We search for the share of Se replaced by S that brings the band gap of AlAgSe2 (I-42d) to 1.65 eV, with a tolerance of 0.04 eV. Each run uses MS2 in VASP. The choice of settings is limited to 0, 50, 75 and 100 %.

We start at 75 % and obtain 2.17 eV. Too high, but a single point does not tell the direction. The second run, at 100 %, gives 2.37 eV. A straight line through the last two runs reaches the target at about 10 %. The nearest available setting is 0 %, which gives 1.67 eV. This falls within the tolerance. The search is complete after three runs.